### Tuning the density of Zn10TeSe8S (Cm) by biaxial strain in the (001) plane

Using LAMMPS with Stillinger-Weber, we search for the biaxial strain in the (001) plane giving Zn10TeSe8S (Cm) a density of 5.314 g/cm³, within 0.009 g/cm³. We can run at -3, -2, -1 and 0 % only.

A first run at 0 % returns 5.195 g/cm³. It is known that stretching a crystal usually lowers its density. As the current value is too low, the search moves to -1 % and obtains 5.255 g/cm³. Linearly, the last two runs point to about -2.0 %. Running at -2 %, the nearest available, yields 5.317 g/cm³. This lies within the tolerance of the target, so the search ends after three runs.

For reference, all runs appear in the following table in order of execution.

| strain (%) | density (g/cm³) |
|---|---|
| 0 | 5.195 |
| -1 | 5.255 |
| -2 | 5.317 |